### Effect of biaxial strain in the (010) plane on the strain normal to the plane of WMo3N2 (C2/m)

The aim is the biaxial strain in the (010) plane giving WMo3N2 (C2/m) a strain normal to the plane of -1.1 %, within 0.1 %, found by r2SCAN calculations in VASP. The runs are restricted to -2, -1, +1 and +2 %.

Run one, at +1 %, gives -0.6 %.

With the current value too high, the search moves to +2 %, because a crystal that is stretched in a plane usually gets thinner across it. This setting gives -1.1 %. The target of -1.1 % is thus met within the tolerance.